Screening crystals of space group F-43m that contain platinum for a target Fermi velocity

This search looks for a crystal with a Fermi velocity of 6.639 ×10⁵ m/s, within 0.100 ×10⁵ m/s, among 12 crystals of space group F-43m that contain platinum. Each candidate is calculated separately with PBEsol as implemented in the unnamed plane-wave code. The table below lists the volume per atom of each candidate, taken from earlier calculations.

| candidate | volume per atom (Å³) |
|---|---|
| MnCoPtGe | 13.2 |
| NiCu2Pt | 12.2 |
| AlNiAgPt | 14.0 |
| TiAlCuPt | 14.1 |
| AlAgPtRu | 14.6 |
| TiAgPtRu | 15.0 |
| Fe2PtSn | 14.6 |
| TaAgPtRu | 15.5 |
| ScInPdPt | 17.1 |
| MnAlFePt | 12.7 |
| AlCoAgPt | 13.9 |
| GaAgPtRu | 14.7 |

Earlier results show that for crystals of space group F-43m that contain platinum the Fermi velocity is mostly higher when the volume per atom is larger. The choice of candidates follows this trend. The first candidate is AlCoAgPt, with a calculated Fermi velocity of 3.228 ×10⁵ m/s. The result is too low. The next candidate therefore has a larger volume per atom: ScInPdPt, at 17.1 Å³, which gives 6.655 ×10⁵ m/s. The value is within the tolerance of the target, so this is the crystal that was looked for, and two runs were needed.